**Finding the pressure that gives CdSe (wurtzite) the wanted lattice parameter c**

For CdSe (wurtzite), we want the pressure at which its lattice parameter c equals 7.030 Å within 0.006 Å. Runs with PET-OMAD-S in UPET settle this. Calculations were possible only at 0, 1, 2 and 3 GPa.

Our first run is at 2 GPa, and it comes out at 6.949 Å. The value so far is too low. Since pressure usually shortens the lattice parameters, the next setting should lie on the side that corrects this, so we try 0 GPa, which gives 7.026 Å. The result is within the tolerance, so the search is complete after two runs in total.